I wanted to find the thickness of a film with (001) faces at which MnAu2 (I4/mmm) has a mean nearest-neighbour distance of 2.7073 Å (tolerance 0.0004 Å), so I ran SIESTA with LDA at several settings. Runs are possible only at 4.3, 8.7, 13 and 17.4 Å.

The first calculation was at 17.4 Å. It came out at 2.7033 Å.

The value from my first run was too low, and that run had used the last setting available in that direction. That left one side only, so I tried 8.7 Å and got 2.7071 Å. That falls within the tolerance, so I did not need further runs. It took two runs in all.